## Selection of a crystal by Young's modulus from crystals that contain indium

A Young's modulus of 51.6 GPa, to within 7.0 GPa, is the aim of a search among 15 crystals that contain indium. Candidates are calculated one at a time with SevenNet-0 in SevenNet. The table below lists the formation energy of the candidates as known from earlier calculations.

```
candidate,formation energy (eV/atom)
ZnIn4HgO8 (F-43m),-1.38
ScInSi2O7 (C2/c),-2.75
Ga5InAs6 (R3),-0.32
GaInO3 (R3c),-1.70
Ba2NbInO6 (P4/mmm),-2.54
YInO3 (R32),-2.56
Al4GaInN6 (P3m1),-0.98
In2Co3Bi2 (C2/m),0.07
In3AsPN (Imm2),0.02
In3SbAsP (P3m1),-0.16
ScGaInAs3 (P3m1),-0.50
Zr3HfAlInN2 (P3m1),-1.10
LuGaIn2 (P4/mmm),-0.38
YSc2In2N5 (Cm),-1.01
YScInN3 (P3m1),-1.12
```

Among crystals that contain indium, a lower Young's modulus is mostly seen where the formation energy is higher, according to earlier results. This guides the selection. YSc2In2N5 is calculated first and yields 208.2 GPa. This is too high, so a crystal with a higher formation energy is taken next: In3AsPN, with 0.02 eV/atom. It gives 49.6 GPa. The target is met by this crystal, so no further candidates are examined.